Goal: find the share of Si replaced by Ge at which Pd3PtSi4 (Cmc2_1) has a volume per atom of 15.565 Å³ (±0.070 Å³). All runs used r2SCAN in VASP. Runs are only available at 0, 25, 50, 87.5 and 100 %.

Starting at 0 %: 14.858 Å³. Since the starting run used an extreme setting and fell short, everything left lies on one side of it. 50 % is next and gives 15.534 Å³. That meets the target of 15.565 Å³ within the tolerance, so no further runs are needed.